We search 9 crystals of three elements for a formation energy of -1.1224 eV/atom within 0.0800 eV/atom, running PBEsol in VASP for one candidate after another.

The mean atomic mass is available for each candidate beforehand:

```
candidate  structure  mean atomic mass (u)
Fe3Co2Pt3      P-4m2                 108.8
MoTeO6        P2_1/m                  39.9
HfW3O8          P2/m                  71.5
InAlSb2          R3m                  96.3
BaReO3        P6_3mc                  74.3
CoNi6Pt       P4/mmm                  75.8
Ti2AlCo       P4/mmm                  45.4
Sc3In2N5        C2/m                  43.5
VWB4            Pmma                  46.3
```

Among crystals of three elements, a higher mean atomic mass has mostly gone with a higher formation energy in earlier results. The search uses this to pick candidates.

The first candidate is VWB4, with a formation energy of -0.4536 eV/atom. That is too high, so a crystal with a lower mean atomic mass comes next: MoTeO6, with a mean atomic mass of 39.9 u. It gives -1.3916 eV/atom. From a linear estimate, the target lies at a mean atomic mass of about 41.7 u. Among the candidates left, Sc3In2N5 is closest with 43.5 u, giving -1.1588 eV/atom. The search therefore ends here, with this crystal as the one sought.